The workflow varies the pressure for LiZnAuSn (F-43m). It stops when the calculated Fermi velocity is within 0.006 ×10⁵ m/s of 11.335 ×10⁵ m/s. All runs use r2SCAN in the unnamed plane-wave code. The available settings are limited to 0, 1.5, 3, 4.5 and 6 GPa.

The first run is at 6 GPa. It gives 11.382 ×10⁵ m/s. With 4.5 GPa, the second run gives 11.359 ×10⁵ m/s. It is chosen because the first run, made at the end of the range, gave a value that is too high. Only one side of the range was left to search. A straight line through the last two runs reaches the target at about 2.9 GPa. The nearest available setting is 3 GPa. The run at 3 GPa gives 11.338 ×10⁵ m/s. This meets the tolerance. The workflow ends the search.

All runs from this workflow are collected in the following table. They appear in the order of execution.

| pressure (GPa) | mean Fermi velocity (×10⁵ m/s) |
|---|---|
| 6 | 11.382 |
| 4.5 | 11.359 |
| 3 | 11.338 |